This search concerns 11 fluorine-doped crystals that contain nitrogen, of which one with a gap between filled and empty levels within 0.100 eV of 1.796 eV is to be found. Each candidate is evaluated separately in the unnamed plane-wave code with r2SCAN.

The distance to the site's neighbours of each candidate is known from earlier calculations and is listed below.

```
candidate   crystal structure                     defect  mean distance to neighbours (Å)
Hf3Ti3N4O6               Amm2  F-doped, cell of 48 atoms                             2.17
Hf3N4                   I-43d  F-doped, cell of 28 atoms                             2.56
Zr2SN2               P6_3/mmc  F-doped, cell of 40 atoms                             2.97
ZnGeN2                 Pna2_1  F-doped, cell of 32 atoms                             2.22
BN                   wurtzite  F-doped, cell of 72 atoms                             1.84
CuPN2                   I-42d  F-doped, cell of 32 atoms                             1.92
MgSiN2                 Pna2_1  F-doped, cell of 32 atoms                             1.87
GaN               zinc blende  F-doped, cell of 32 atoms                             2.24
GeN2                     Pa-3  F-doped, cell of 24 atoms                             2.02
TaNO                   P2_1/c  F-doped, cell of 24 atoms                             2.18
InN                  wurtzite  F-doped, cell of 36 atoms                             2.37
```

In earlier results for fluorine-doped crystals that contain nitrogen, the distance to the site's neighbours and the gap between filled and empty levels mostly move in opposite directions: a larger distance to the site's neighbours goes with a smaller gap between filled and empty levels. This trend is used in selecting the next candidate.

Starting with F-doped GaN, a value of 1.378 eV was obtained. To bring the value up, the next pick had a smaller distance to the site's neighbours. It was F-doped Hf3Ti3N4O6, whose distance to the site's neighbours was 2.17 Å, and the result was 0.000 eV. Against the expected trend, F-doped Hf3Ti3N4O6 moved the value further from the target. Factors other than the distance to the site's neighbours therefore play a part, and the search goes on. As the last result is too low, F-doped BN, with a smaller distance to the site's neighbours (1.84 Å), was calculated next and gave 1.740 eV. This is within the tolerance of the target, so this crystal is the one sought, and the search was ended after three runs.